Task: find the strain along [010] under uniaxial stress at which the mean nearest-neighbour distance of NiRuWMo (Pmm2) reaches 2.6405 Å, within 0.0004 Å. Each trial is an AM05 calculation in SIESTA. The settings that can be run are -1.6, -0.8, 0, +0.8 and +1.6 %, and nothing in between.

A first calculation at 0 % yields 2.6351 Å. So far the result is too low, and it is known that stretching a crystal usually moves its atoms apart. The search therefore continues with +0.8 % and obtains 2.6394 Å. Right direction, but not far enough yet. A run at +1.6 % gives 2.6405 Å. That is close enough to 2.6405 Å to lie within the tolerance, so the search stops after three runs.